The goal is a formation energy of -2.35 eV/atom for ZrSO (P2_13), within 0.02 eV/atom. The setting varied is the share of S replaced by Te. Calculations use MACE-MPA-0 in MACE. Calculations are restricted to the settings 0, 25, 50, 75 and 100 %.

Run one uses 100 %. It yields -2.07 eV/atom. An extreme setting was used first. Its result is too high. This leaves the settings on one side only. The workflow selects 50 % from them and obtains -2.27 eV/atom. The last two results define a straight line. This line meets the target at about 30 %. The next run uses the nearest setting, 25 %, and gives -2.39 eV/atom. Between 25 % and 50 % there is no further setting to try. The target of -2.35 eV/atom falls between their two results, but both miss the tolerance. The best available setting is 25 %, which gives -2.39 eV/atom. A linear estimate puts the target at roughly 33 %.